**Finding the share of Se replaced by S at which VCu3Se4 (P-43m) reaches a target refractive index**

We sought the share of Se replaced by S at which the refractive index of VCu3Se4 (P-43m) reaches 2.827, within 0.010, using PBEsol calculations in VASP 6.6.1. Only the settings 0, 25, 50, 75 and 100 % are accessible in the present set of runs.

We started at 0 %, which gives 2.961. 25 % was tried next, because the first run, made at the end of the range of settings, gave a value that was too high and left candidates on one side only. It gave 2.912. At 75 %, the setting closest to the linear estimate of 68 %, the result is 2.798. With the target bracketed by 25 % and 75 %, a run at the intermediate setting 50 % yields 2.857. Linear interpolation between the results for the adjacent settings 50 % and 75 % reaches the target of 2.827 at about 63 %, but no available setting lies there. Both results fall outside the tolerance, and the closer one, 2.798, belongs to 75 %.